The question is at which share of Y replaced by Ni the lattice parameter a of YAl (CsCl type) reaches 2.887 Å. A tolerance of 0.040 Å is allowed. Calculations with PET-OMAD-S in UPET 0.3.1 answer it. Only the following settings can be computed: 0, 25, 75 and 100 %.

A run at 25 % comes first. It returns 3.437 Å. This is too high. One run does not show which way to go. A second run at 0 % gives 3.563 Å.

The direction was wrong. The next setting is 75 %, on the opposite side. It yields 3.091 Å. The value moved toward the target but fell short of it. We go further, to 100 %. The result is 2.863 Å. This is close enough. The search is complete after four runs.